We look for the biaxial strain in the (0001) plane that brings the volume per atom of Y2Sc3N5 (R-3m) to 12.18 Å³, allowing a tolerance of 0.04 Å³. The calculations use PET-OMat-S in UPET 0.3.1. Calculations are available only at -4.5, -3, -1.5 and 0 %, so the answer has to be one of these settings.

The first run, at 0 %, gives 12.79 Å³.

With the value too high, the relevant fact is that stretching a crystal usually gives it more volume. Accordingly the next run uses -1.5 %, giving 12.49 Å³.

Fitting a straight line to the last two runs puts the target at about -3.1 %. We take -3 %, as close as we can get, and find 12.19 Å³.

Since this is within the tolerance of the target value, the search is complete after three runs.

All of the calculations mentioned so far appear below, listed in the order in which they were run.

| strain (%) | volume per atom (Å³) |
|---|---|
| 0 | 12.79 |
| -1.5 | 12.49 |
| -3 | 12.19 |